The question here is at which biaxial strain in the (0001) plane the band gap of AlH3 (R-3c) comes within 0.01 eV of 4.36 eV. I answered it with G0W0@PBE calculations in VASP 6.6.1. For the structures I relied on a prior relaxation with PBE. Only the settings -2.4, -1.6, -0.8 and 0 % are open to calculation here.

The first run, at 0 %, gives 4.19 eV. My first run used a setting at one end of the range, and its value came out too low. That leaves only the settings on one side, so I ran -0.8 % next. It gives 4.27 eV.

The linear estimate from the last two runs is about -1.70 %. I used -1.6 %, the nearest setting available, and it gives 4.33 eV. Not yet far enough, though in the right direction. At -2.4 % the result is 4.38 eV. Neither -2.4 % nor -1.6 % gives a result within the tolerance, although 4.36 eV lies between the two, and no setting lies between them. I report -2.4 % as the closest, at 4.38 eV. A straight line through both results meets 4.36 eV at about -2.08 %.